For SnC (zinc blende), the minimum direct gap depends on the thickness of a hydrogen-capped film with (110) faces. We look for the setting that gives 2.122 eV, within 0.070 eV, using PBEsol in Quantum ESPRESSO 7.5. The choice is restricted. Runs are possible at 3.6, 5.3, 7.1 and 8.9 Å, and not at values in between.

Our first run is at 5.3 Å. It yields 2.493 eV. That is too high. One run does not show which way to go, so a second run follows at 3.6 Å. It gives 3.317 eV. The last step went the wrong way. The next run is on the other side, at 8.9 Å, and gives 1.827 eV. The runs at 5.3 Å and 8.9 Å bracket the target. A run at 7.1 Å, which lies between them, gives 2.166 eV. This meets the target of 2.122 eV within the tolerance. The search took four runs.